Screening crystals that contain nitrogen by band gap

The question is which of 11 crystals that contain nitrogen has a band gap of 1.4 eV, within 0.1 eV. The band gap is calculated with SCAN in VASP, one candidate at a time. The crystal structures used here had been relaxed beforehand with PBEsol. The mean atomic mass of every candidate is already known and is listed below.

```
candidate   structure  mean atomic mass (u)
Zr2HfSn3N8       C2/m                  59.2
Zr3Si3N8         R-3m                  33.6
HfNbNO3          P2_1                  55.6
YScAlInN4          Cm                  41.5
NbNO           I4_1md                  41.0
Hf4Al2CN        P-3m1                  99.2
Y2ScInN4         P4mm                  49.2
Ti2TaC2N         I4mm                  52.5
TaAlN          P4/nmm                  74.0
Ba3FeN3        P6_3/m                  72.8
ZrHfTi4N6          C2                  45.4
```

Earlier results for crystals that contain nitrogen point to a tendency for the band gap to be smaller when the mean atomic mass is higher, and the search makes use of this.

First to be calculated is Ti2TaC2N, which comes out at 0.0 eV. Since the result lies below the target, the next candidate should have a lower mean atomic mass. The crystal Zr3Si3N8, with 33.6 u, gives 1.4 eV. With this the result falls inside the tolerance, which identifies the crystal that was looked for.